### Lattice parameter a of CsRbBr2 (P4/mmm) as a function of share of Cs replaced by K

At which share of Cs replaced by K does the lattice parameter a of CsRbBr2 (P4/mmm) reach 4.2976 Å, within 0.0090 Å? PBE calculations in the unnamed code are used to find out. Runs are available only at 0, 33.3, 66.7 and 100 %.

At 100 %, the starting point, the result is 4.1168 Å. The first result, obtained at the outermost setting, is under the target. All remaining settings therefore lie in one direction, and the next run, with 66.7 %, gives 4.1882 Å. The change was in the right direction but too small. Going further, to 33.3 %, gives 4.2445 Å. A straight line through the last two runs reaches the target at about 2 %. The nearest available setting, 0 %, gives 4.2914 Å. This is within the tolerance, and the search ends.